Calculations with PBE in FLEUR are used to answer one question: at which pressure does AlGa2Sb3 (Imm2) reach a minimum direct gap of 0.670 eV, within 0.030 eV? The choice is restricted. Runs are possible at 0, 1.5, 3, 4.5 and 6 GPa, and not at values in between.

We start at 0 GPa. The result is 0.193 eV.
The opening run, at one extreme of the settings, fell short of the target. Because of this, only settings on one side are left. We try 1.5 GPa next and obtain 0.396 eV.
From the last two points, a straight line predicts the target at roughly 3.5 GPa. At 3 GPa, the nearest available setting, we get 0.578 eV.
Still short of the target, we push on in the same direction. At 4.5 GPa the value is 0.740 eV.
No available setting meets the target. Between the neighbours 3 GPa and 4.5 GPa the result crosses 0.670 eV, but both miss it by more than the tolerance. The nearer one is 4.5 GPa, which gives 0.740 eV. Drawing a straight line between them, we would expect the target at about 3.9 GPa.